Which of 11 crystals that contain lanthanum has a formation energy of -0.44 eV/atom, within 0.10 eV/atom? The formation energy is calculated for one candidate at a time with r2SCAN in the unnamed code.

Earlier calculations provide the volume per atom for every candidate. These values are collected below.

```
candidate              volume per atom (Å³)
La2PN (R-3m)                           22.9
La2MgGeO6 (R-3)                        11.7
Sr2LaNbO6 (Fm-3m)                      15.9
La2ZnCu2Sn (Pc)                        23.1
LaTaO4 (P2/c)                          13.8
LaAl2BiO6 (R32)                        10.8
Na2La2Sn3O10 (I4/mmm)                  14.0
La3NbO7 (Pnma)                         15.1
La2Pb (P6_3/mmc)                       33.1
LaSO (Cmce)                            19.6
SrLaPd4Ge4 (Pmmn)                      19.7
```

Earlier results for crystals that contain lanthanum show a tendency for the formation energy to be higher when the volume per atom is larger. This is used to guide the selection.

1. The first candidate is La2MgGeO6, with a formation energy of -3.12 eV/atom.
2. The value falls short of the target, so we turn to a larger volume per atom and calculate La2ZnCu2Sn (23.1 Å³), which yields -0.41 eV/atom.

This crystal is therefore the one that was sought, and the search ends after two runs.